The goal is a shortest interatomic distance of 2.69 Å for W (bcc), with a tolerance of 0.01 Å, and the setting we vary is the isotropic strain. Each run is an r2SCAN calculation in the unnamed code. Runs exist for -2.19, -0.74, -0.7 and 0 %. Those are the only settings we can pick from.

Starting at 0 %, the result is 2.75 Å. The current value is too high. It is known that stretching the lattice lengthens the bonds. Following that, the next setting is -0.7 %, with a result of 2.73 Å.

Using a straight line through the two latest runs, we'd expect the target at about -2.100 %. We run the nearest setting, -2.19 %, and get 2.69 Å. So the result falls within the tolerance, and the search is finished after three runs.

To keep track, the table below lists every run so far in the order it was carried out.

| strain (%) | shortest distance (Å) |
|---|---|
| 0 | 2.75 |
| -0.7 | 2.73 |
| -2.19 | 2.69 |